The task is to find the biaxial strain in the (001) plane at which Li (bcc) has a c-axis product of resistivity and mean free path of 9.491 ×10⁻¹⁶ Ω m². A deviation of 0.006 ×10⁻¹⁶ Ω m² is allowed. Each run is a calculation with rev-vdW-DF2, done in VASP. A calculation is possible at -1.6, -0.8, +0.8 and +1.6 %, but at no other setting.

The first run is at +1.6 %. It gives 9.322 ×10⁻¹⁶ Ω m². The first run used a setting at one end of the range, and its value is too low. Only settings on one side remain. The next run uses +0.8 %. It gives 9.384 ×10⁻¹⁶ Ω m².

Draw a straight line through the last two results. It meets the target near −0.58 %. We run at −0.8 %, the closest setting. The result is 9.477 ×10⁻¹⁶ Ω m². This is closer, but the target is not yet reached. We go further, to −1.6 %. There we get 9.509 ×10⁻¹⁶ Ω m². No setting meets the tolerance. The target 9.491 ×10⁻¹⁶ Ω m² falls between the results for −1.6 % and −0.8 %, which are neighbouring settings. The closer of the two is −0.8 %. It gives 9.477 ×10⁻¹⁶ Ω m². A linear estimate puts the target at about −1.15 %.